Progress report: biaxial strain in the (0001) plane and the band gap of GaIn3Cd2O8 (R-3m)

The question for GaIn3Cd2O8 (R-3m) is at which biaxial strain in the (0001) plane its band gap reaches 1.026 eV, within 0.009 eV. I am answering it with PBE calculations in Quantum ESPRESSO. Runs are possible only at -1.6, -0.8, 0, +0.8 and +1.6 %, so the answer has to come from these settings.

I started at 0 %, which gives 0.970 eV. This is too low. One run does not tell me which direction to go, so I made a second run at +0.8 %, which gives 0.927 eV.

From a straight line through the two most recent points, the target should be near -1.04 %. Running at -0.8 %, the closest available setting, gives 1.001 eV. Drawing a straight line through the last two results, I estimate the target at roughly -1.34 %. I ran the closest available setting, -1.6 %, and got 1.026 eV. This result lies within the tolerance, and I ended the search at this point.